At which share of Se replaced by S would the mean nearest-neighbour distance of Cd4TeSe3 (Pmm2) come to 2.586 Å, within 0.004 Å? We answered this with Stillinger-Weber runs in LAMMPS 22 Jul 2025. The available runs covered 0, 33.3, 66.7 and 100 % and no other settings.

The search began at 100 %, with a result of 2.564 Å. Because the first run, at an extreme setting, already gave a value that was too low, the search could only move in one direction. 66.7 % came next and gave 2.587 Å. This was within the tolerance, and the search ended after two runs. Interpolating between runs, exactly 2.586 Å would have been reached at about 68.1 %.